# A target bulk modulus among crystals that contain barium

Which of 12 crystals that contain barium has a bulk modulus of 48 GPa, within 4 GPa? The bulk modulus is calculated for one candidate at a time with SevenNet-0 in SevenNet.

The table below lists the formation energy of each candidate, as known from earlier calculations.

```
candidate      structure  formation energy (eV/atom)
BaYbMg4Bi4          C2/m                     -0.5688
BaPbS2              R-3m                     -1.3359
BaSn2PbO6         P4/mmm                     -1.8102
Ba2TiPbO6           P4mm                     -2.4299
Ba2ZrNbO6         P4/mmm                     -3.0198
BaCaTi4Pb2O12       Amm2                     -2.7609
Ba2ZrRuO6          Fm-3m                     -2.5342
BaZr2SnO6           Pmm2                     -2.8538
BaSrIn2O5             Cm                     -2.1114
Ba2ZrHfSO5          Imma                     -3.0491
Ba2TiTaO6         P4/mmm                     -3.0568
BaSrHf2O6          Fm-3m                     -3.4080
```

Among crystals that contain barium, a higher formation energy has in earlier results mostly gone together with a lower bulk modulus. The search draws on this tendency. A first calculation for BaSrHf2O6 gives a bulk modulus of 165 GPa. The value lies above the target. A higher formation energy is called for, and BaPbS2, at -1.3359 eV/atom, gives 47 GPa. The tolerance is satisfied. The search ends with this crystal.